Which of 8 films that contain silver has a work function of 4.28 eV, within 0.03 eV? We calculate the work function for one candidate at a time, using LDA in GPAW 26.7.0. Earlier calculations give the mean nearest-neighbour distance of each candidate. The table below lists these values.

| candidate | crystal structure | film | mean nearest-neighbour distance (Å) |
|---|---|---|---|
| AgMo(110) | – | 9 Å, Ag at the surface | 2.644 |
| Mg9CdAg2(111) | – | 8 Å, Ag at the surface | 2.981 |
| CrAgTeSe(11-20) | R3m | 7.5 Å | 2.506 |
| AgPtMo2(001) | – | 10 Å, Ag at the surface | 2.686 |
| Li2Ag(0001) | – | 15 Å, Ag at the surface | 2.757 |
| Al4Cu2AgAu(110) | – | 8 Å, Au at the surface | 2.576 |
| Ag3Ge(11-20) | P-6m2 | 7.2 Å | 2.717 |
| AgAu2Sn(11-20) | P-6m2 | 6.2 Å | 2.703 |

Earlier results for films that contain silver show that those with a larger mean nearest-neighbour distance mostly have a smaller work function. We use this to guide the choice.

We start the search with CrAgTeSe(11-20) and obtain 4.83 eV.

We are above the target, so the next crystal should have a larger mean nearest-neighbour distance. AgAu2Sn(11-20) fits, with 2.703 Å, and gives 4.73 eV.

That is too high, so next we pick a crystal with a larger mean nearest-neighbour distance: Mg9CdAg2(111), at 2.981 Å. It gives 3.99 eV.

Too low. To bring the value up, we move to a smaller mean nearest-neighbour distance. The next candidate is Li2Ag(0001) with 2.757 Å, and it gives 4.37 eV.

No crystal turned up this time. Taken together, the results and the search rule point to a mean nearest-neighbour distance between 2.757 Å and 2.981 Å. Yet every candidate still untried lies outside that interval. So the search closes here, and the best result remains that of Li2Ag(0001), with 4.37 eV.